The question here is which strain along [001] under uniaxial stress brings the mean nearest-neighbour distance of Mg3BN3 (P4/mmm) to 1.770 Å within 0.001 Å, and we address it with PET-OMat-S in UPET 0.3.1. Runs were possible at 0, +0.5, +1 and +1.5 % and at no other settings, which limits the question to these points.

Starting at 0 %, the calculation returns 1.766 Å.

The value so far was too low. Because stretching a crystal usually moves its atoms apart, the next run used +0.5 %, which gave 1.770 Å.

The result falls within the tolerance, which ends the search after two runs.